The aim was to find which of 10 crystals that contain oxygen had a transverse speed of sound of 3.264 km/s, within 0.050 km/s. The transverse speed of sound was calculated for one candidate at a time with SevenNet-l3i5+D3(BJ) in SevenNet 0.13.0. Values of volume per atom for all candidates were available from earlier calculations and are tabulated below.

```
candidate           volume per atom (Å³)
Na2TaNbO6 (R3)                    12.089
Ba2TaAlO6 (P4/mmm)                13.039
TiSnPb2O6 (P4/mmm)                13.030
Mg2ZnO3 (P2_1/m)                   9.531
AlInO3 (Cm)                       11.194
Mg4NiO5 (C2/m)                     9.239
ZrHf3O8 (C222)                    14.155
BaNaHfNbO6 (F-43m)                13.706
LuScAl2O6 (P-3m1)                 10.798
AlInCu2O4 (Imm2)                  11.883
```

The search drew on earlier results for crystals that contain oxygen, in which a larger volume per atom mostly coincided with a lower transverse speed of sound.

The first candidate was Na2TaNbO6, with a calculated transverse speed of sound of 3.082 km/s. Below target, so the search moved to a smaller volume per atom: AlInCu2O4 (11.883 Å³) gave 3.003 km/s. With AlInCu2O4 the result moved away from the target, contrary to the rule of thumb. More than the volume per atom was involved, so the search went on. Since the value fell short of the target, LuScAl2O6 was chosen for its smaller volume per atom of 10.798 Å³. Its result was 4.067 km/s. A linear estimate from the last two results placed the target near a volume per atom of 11.617 Å³. The closest candidate left was AlInO3, at 11.194 Å³, which gave 3.283 km/s. The match was found here, after four runs.